# Searching crystals that contain selenium for a chosen minimum direct gap

Which of 9 crystals that contain selenium has a minimum direct gap of 1.43 eV, within 0.06 eV? We calculate the minimum direct gap for one candidate at a time, with HSE06+D3(BJ) in VASP 6.6.1. Before these calculations, all structures had been relaxed with PBE+D3(BJ). The mean atomic mass is already known for every candidate. The table lists it.

```
candidate,mean atomic mass (u)
Ga3InTeSe3 (P3m1),86
Ga3InTe2Se2 (P3m1),92
Hg3SeS2 (C2),124
Cd3SeS2 (P-3m1),80
Sb4Te3Se3 (Cm),111
GeAsSe (Pnna),76
Na4SrSe2F2 (P4/mmm),42
Bi2TeSeS (R3m),131
BiSbTe2Se (P2_1/m),133
```

Earlier results for crystals that contain selenium show a pattern. Those with a higher mean atomic mass mostly have a smaller minimum direct gap. We use this to choose the next candidate.

First we calculate Sb4Te3Se3. Its minimum direct gap is 0.21 eV. The result is too low. A crystal with a lower mean atomic mass should help. We choose GeAsSe, at 76 u, and get 2.10 eV. Linear estimate puts the mean atomic mass at about 88 u, so Ga3InTeSe3 (86 u) is next. It gives 0.57 eV. The straight line through the last two results reaches the target at a mean atomic mass of about 80 u, and Cd3SeS2 (80 u) is closest among those left. It gives 1.42 eV. With this crystal the search is complete.